In this part I wanted to find out at which biaxial strain in the (0001) plane the volume per atom of NbCoSe4 (P-6m2) reaches 19.324 Å³, within 0.030 Å³. To answer this I ran calculations with rev-vdW-DF2 in VASP. Runs were possible only at -1.5, -1, -0.5 and 0 %, so I had to choose from these values.

My first run, at 0 %, gave 19.620 Å³. Because stretching a crystal usually gives it more volume, and my value was too high, I tried -0.5 % next and obtained 19.499 Å³.

From a linear estimate based on the last two runs, the target should be at about -1.22 %. I ran the closest available setting, -1 %, and got 19.374 Å³. Since the change was in the right direction but too small, I continued to -1.5 % and got 19.249 Å³. So the search ended here. The settings -1.5 % and -1 % are next to each other, and their results bracket 19.324 Å³ without either being close enough. I report -1 % as the closest, with 19.374 Å³. Drawing a straight line between the two results, I estimate that the target would be reached at about -1.20 %.